### Finding a crystal with the right mean nearest-neighbour distance among crystals of space group Amm2

Among 12 crystals of space group Amm2, which one has a mean nearest-neighbour distance of 2.353 Å, within 0.030 Å? We calculate the mean nearest-neighbour distance one candidate at a time with PET-MAD-S 1.6 in UPET.

Here is the mean atomic mass for each candidate, known before we start:

| candidate | mean atomic mass (u) |
|---|---|
| SiGe4SnPb2 | 106 |
| TiTaNb2Co4 | 81 |
| TiWO5 | 45 |
| MgCdH3F | 26 |
| Zn4AlGaAg2Se8 | 75 |
| RbNbO3 | 45 |
| Al12SbAsP10 | 35 |
| MgZnH3F | 19 |
| Ta2NbVO10 | 48 |
| Na4Ag2SbAs | 63 |
| MgZn3S4 | 44 |
| BaLaAuSi3 | 93 |

Earlier results for crystals of space group Amm2 show that a higher mean atomic mass mostly goes with a larger mean nearest-neighbour distance, and we use that to pick the next candidate.

The first candidate is MgCdH3F, with a mean nearest-neighbour distance of 1.952 Å. The value is too low. The next choice is therefore Na4Ag2SbAs, which has a higher mean atomic mass of 63 u, and its result is 2.841 Å. Following a straight line through the last two results lands at a mean atomic mass near 43 u. MgZn3S4, at 44 u, is the nearest remaining match, and it gives 2.347 Å. That settles it: this crystal is the one we were looking for.